The question here is which of 16 crystals of space group R-3 has a shortest interatomic distance of 2.543 Å, within 0.030 Å. We calculate the shortest interatomic distance for one candidate at a time with PBEsol in the unnamed plane-wave code.

We already have the mean atomic mass for each candidate, so we list it here:

| candidate | mean atomic mass (u) |
|---|---|
| Ba2TaBiO6 | 76 |
| Mo3Se4 | 86 |
| Mo3S4 | 59 |
| CdTiO3 | 42 |
| Mo3Te4 | 114 |
| MnSnF6 | 36 |
| TiGeO3 | 34 |
| ZnSnO3 | 46 |
| Sr2CrOsO6 | 51 |
| MgSnO3 | 38 |
| MnNiO3 | 32 |
| TiZnO3 | 32 |
| ZnGeO3 | 37 |
| MnZnF6 | 29 |
| LiVC2O6 | 18 |
| CaSnF6 | 34 |

To choose among the candidates, we lean on earlier results for crystals of space group R-3. In those, a higher mean atomic mass mostly came with a larger shortest interatomic distance. The first candidate is MnNiO3, and its shortest interatomic distance comes out as 1.857 Å. That is too low, so we pick a crystal with a higher mean atomic mass next: Mo3Se4, whose mean atomic mass is 86 u. It gives 2.523 Å. This crystal meets the target of 2.543 Å within the tolerance, and the search ends.